## Finding a crystal with a given band gap among crystals that contain indium

Let us find, among 14 crystals that contain indium, one whose band gap is 2.24 eV within 0.07 eV. We calculate the candidates one by one with HSE06@PBE in GPAW. The atomic positions and cell shapes were taken from a relaxation with PBEsol.

The table below gives the mean atomic mass of each candidate, which is known beforehand.

\begin{tabular}{lrr}
\hline
candidate & structure & mean atomic mass (u) \\
\hline
InSbO4 & P3\_121 & 50.1 \\
Al2GaInSb4 & Pm & 90.7 \\
AlGaInP3 & C222\_1 & 50.7 \\
Ga5InAs2P4 & Cm & 61.4 \\
LiInAg6S4 & I222 & 74.8 \\
In2CdS4 & spinel & 67.2 \\
Al3Ga2InSb6 & Cm & 88.8 \\
Al2Ga3InSb6 & Cm & 92.4 \\
GaInHgSe4 & Aem2 & 100.1 \\
AlIn2As2P & Imm2 & 72.9 \\
Ga5InSbAs2P3 & Pm & 69.0 \\
Al2InAs3 & Imm2 & 65.6 \\
LiInSe2 & I-42d & 69.9 \\
InAgO2 & P6\_3/mmc & 63.7 \\
\hline
\end{tabular}

Among crystals that contain indium, a higher mean atomic mass has mostly gone with a smaller band gap in earlier results, which tells us where to look.

As a first try we take Ga5InAs2P4. The calculated band gap is 1.59 eV. Being below the target, the result points to a lower mean atomic mass. For InSbO4 (mean atomic mass 50.1 u), the calculation gave 3.33 eV. Too high a result points to a higher mean atomic mass, and AlGaInP3, at 50.7 u, is calculated next, yielding 2.24 eV. This crystal meets the target, and we have found it after three runs.